Matching a desired maximum zone-centre phonon frequency without LO shift across crystals that contain sulfur

To find which of 10 crystals that contain sulfur reaches a maximum zone-centre phonon frequency without LO shift of 209 cm⁻¹ within 10 cm⁻¹, the candidates are calculated one after another with SevenNet 0.13.0 at the SevenNet-0 level. For each of the candidates, the volume per atom has already been calculated in earlier work, and these values are collected in the table below.

\begin{tabular}{lrr}
\hline
candidate & structure & volume per atom (Å³) \\
\hline
CdPb3S4 & Pmmm & 25.52 \\
La2TeS2 & P-3m1 & 30.49 \\
AlGaIn2S6 & R3 & 20.39 \\
Zn5HgSe2S4 & P3m1 & 22.42 \\
Hg4Se3S & Pm & 29.89 \\
La2CuS4 & I4/mmm & 21.86 \\
VAlS4 & Cmmm & 18.82 \\
La2HfCuS6 & Fm-3m & 21.89 \\
Zn7HgTe2S6 & P3m1 & 23.27 \\
RbLiSO & P3m1 & 24.56 \\
\hline
\end{tabular}

Since earlier results for crystals that contain sulfur show that those with a larger volume per atom mostly have a lower maximum zone-centre phonon frequency without LO shift, the volume per atom of each candidate offered a guide to where its maximum zone-centre phonon frequency without LO shift would lie. Zn5HgSe2S4 is taken as the first candidate and yields 289 cm⁻¹. The value lies above the target, which points to a candidate whose volume per atom is larger. For Zn7HgTe2S6, with 23.27 Å³, the result is 296 cm⁻¹. The value for Zn7HgTe2S6 departs from the target rather than approaching it, a reminder that the volume per atom is not the only factor involved. As the result exceeds the target, the search turns to a crystal with a larger volume per atom, namely CdPb3S4 (25.52 Å³), and obtains 252 cm⁻¹. Too high a result leads next to Hg4Se3S, whose volume per atom of 29.89 Å³ is larger, and the calculation gives 223 cm⁻¹. Because the last value is too high, La2TeS2 is chosen next for its larger volume per atom of 30.49 Å³, yielding 208 cm⁻¹. The crystal thus satisfies the requirement, and the search concluded after five runs.